At which uniaxial strain along z does the pressure of PbF2 (fluorite) come to 0.32 GPa, within 0.10 GPa? PBE calculations in the unnamed code were used to find out. Runs were restricted to -3, -2, -1.5, -1, -0.5, +0.5, +2, +2.5 and +3 %.

The starting point was +0.5 %. The result was −0.33 GPa.

The last result was too low. The next setting, −1 %, was chosen on the side indicated by the fact that stretching a crystal lowers the pressure in it. It gave 0.68 GPa.

A straight line through the last two runs reached the target at about −0.47 %. The nearest available setting was −0.5 %, which gave 0.34 GPa.

This was within the tolerance, and the search ended after three runs.